Finding the pressure at which LiGeBO4 (I-4) reaches a target band gap

At which pressure the band gap of LiGeBO4 (I-4) comes to 6.94 eV, within 0.01 eV, is settled here by calculations with HSE06@PBE in GPAW. Structural relaxation had already been done with PBEsol, and the calculations use those structures. Within this work, runs are possible at 0, 1.5, 3 and 6 GPa and at no other settings.

With 0 GPa as the first setting, the result is 6.68 eV.

Because the opening run already used the outermost setting and came out too low, the search could move in one direction only. The next run used 1.5 GPa, with the result 6.75 eV.

From a straight line through the last two points, about 5.6 GPa should reach the target. Running at the nearest setting, 6 GPa, gives 6.94 eV.

Here the tolerance is met, and the search stops after three runs in total.